**Pressure and the lattice parameter a of Si2GeO6 (C222)**

Calculations with PBEsol in Quantum ESPRESSO 7.5 were used to find at which pressure the lattice parameter a of Si2GeO6 (C222) came to 5.117 Å, within 0.005 Å. The settings open to the runs were limited to 0, 2, 4, 6 and 8 GPa.

The search began at 8 GPa, which gave 5.047 Å. At this point the result was too low. It is known that pressure usually shortens the lattice parameters, so the search moved to 6 GPa. This gave 5.070 Å. A straight line through the last two runs reached the target at about 1.9 GPa. The nearest available setting was 2 GPa, which gave 5.118 Å. The result matched the target of 5.117 Å within the tolerance, and no further runs were made.